The task is to find which of 10 films that contain molybdenum has an ionisation energy of 4.47 eV, within 0.05 eV. The ionisation energy is calculated for one candidate at a time, with PBEsol in GPAW.

Earlier calculations give the mean nearest-neighbour distance for every candidate. They are listed below.

| candidate | crystal structure | film | mean nearest-neighbour distance (Å) |
|---|---|---|---|
| RbMo3Te3(0001) | P6_3/m | 4.6 Å | 2.773 |
| CaMoO4(001) | I4_1/a | 8.5 Å | 1.865 |
| Ba2CaMoO6(110) | Fm-3m | 5.9 Å | 2.089 |
| MoSi3C4(11-20) | P3m1 | 4.6 Å | 1.839 |
| ReMoTe2S2(110) | Imm2 | 10.0 Å | 2.449 |
| BaMoS4(001) | I4_1/a | 4.1 Å | 2.344 |
| InMo3Te3(0001) | P6_3/m | 9.1 Å | 2.744 |
| NaMo3Se3(0001) | P6_3/m | 8.9 Å | 2.619 |
| MoSiC2(11-20) | P6_3mc | 6.2 Å | 1.870 |
| CoMoSi(110) | half-Heusler | 7.8 Å | 2.304 |

For films that contain molybdenum, earlier results link mean nearest-neighbour distance and ionisation energy. A higher value of one mostly comes with a lower value of the other. The choice of candidates follows this.

The first candidate is MoSi3C4(11-20). Its ionisation energy comes out as 5.16 eV. This is above the target. The next crystal is Ba2CaMoO6(110), whose mean nearest-neighbour distance of 2.089 Å is larger. It gives 4.78 eV. The straight line through the last two results points to a mean nearest-neighbour distance of about 2.293 Å. The next candidate is CoMoSi(110), at 2.304 Å. Its value is 4.86 eV. The result for CoMoSi(110) departs from the expected trend. The mean nearest-neighbour distance does not account for everything. Further candidates follow. Since the value lies above the target, ReMoTe2S2(110) follows, with its larger mean nearest-neighbour distance of 2.449 Å. It yields 4.72 eV. A straight line through the last two results puts the target at a mean nearest-neighbour distance of about 2.708 Å. Among the remaining candidates, InMo3Te3(0001) comes nearest, at 2.744 Å. It gives 4.52 eV. This value is close enough to the target. No further crystal is checked.